# Target minimum direct gap for Nb2MoO8 (Cmm2): search over biaxial strain in the (001) plane

The search looks for the biaxial strain in the (001) plane that brings the minimum direct gap of Nb2MoO8 (Cmm2) to 1.53 eV within 0.01 eV, using PBEsol calculations in GPAW 26.7.0. Runs are possible only at 0, +1, +2 and +3 %.

Run 1 at 0 %: 1.67 eV. The first run was made at an end of the range, and its value exceeds the target. This leaves settings on one side only, and +2 %, run next, gives 1.53 eV. This meets the target 1.53 eV within the tolerance. The search ends here, after two runs.